Which of the 14 crystals that contain oxygen reaches a density of 4.19 g/cm³, within 0.30 g/cm³? We answer this by calculating candidates one at a time with PBE in the unnamed code.

For each candidate we already know the mean atomic mass, as shown below.

| candidate | mean atomic mass (u) |
|---|---|
| CeHf3O8 (I4/mmm) | 66.97 |
| Na2Nb2O (P4/mmm) | 49.56 |
| Hf2SiO4 (spinel) | 64.15 |
| Hf2O (P-31m) | 124.33 |
| Zn2SbO4 (P4/mmm) | 45.22 |
| SiO2 (P4_2/mnm) | 20.03 |
| Al2O (antifluorite) | 23.32 |
| Ca2SeO (P4/mmm) | 43.78 |
| ZnCd3O4 (P-43m) | 58.33 |
| Al3BiO (P4/mmm) | 61.19 |
| Lu3Sc2O (P6/mmm) | 105.14 |
| SnO (Cmc2_1) | 67.35 |
| Zn3SnO (Pm-3m) | 66.17 |
| Hf2NbO2 (C2/m) | 96.38 |

Earlier results for crystals that contain oxygen show that those with a higher mean atomic mass mostly have a higher density. We use this to guide the choice of candidates. A first run for CeHf3O8 yields 9.55 g/cm³. The target lies lower, so we went to a crystal with a lower mean atomic mass: SiO2, at 20.03 u, which gives 4.13 g/cm³. The result lies close enough to 4.19 g/cm³, which makes this crystal the one we wanted. The search ended after two runs.